To find where the band gap of Si3Ge (P3m1) comes to 2.252 eV, within 0.080 eV, we vary the thickness of a hydrogen-capped film with (11-20) faces and calculate each setting with PBE in SIESTA 5.4.2. The atomic positions and cell shapes are relaxed beforehand with LDA. Only the settings 3.8, 5.8, 7.7 and 9.6 Å are available for calculation.

The first run, at 7.7 Å, gives 1.728 eV. The value falls short, but a single point gives no direction. A second run at 3.8 Å yields 3.008 eV. The results at 3.8 Å and 7.7 Å enclose the target. At 5.8 Å, between the two, the value is 2.238 eV. This one is within the tolerance, and the search finishes.